Finding the thickness of a film with (001) faces that gives AgCl (rock salt) a set ionisation energy

The aim is to find the thickness of a film with (001) faces that gives AgCl (rock salt) an ionisation energy of 5.724 eV, to within 0.010 eV. We run calculations with r2SCAN in the unnamed plane-wave code to find it. Only the following settings are possible for the runs: 5.5, 11.1, 16.6 and 22.2 Å.

We begin with a run at 22.2 Å. It gives 5.695 eV. The search started at one end of the range, and the result was too low. That leaves only the settings on one side. I chose 11.1 Å for the next run. The result was 5.803 eV. The results at 11.1 Å and 22.2 Å are on either side of the target. We try 16.6 Å, which lies between them. This gives 5.721 eV. This is within the tolerance, and the search is finished.

All the runs described above are listed here in order.

```
thickness (Å)  ionisation energy (eV)
22.2                            5.695
11.1                            5.803
16.6                            5.721
```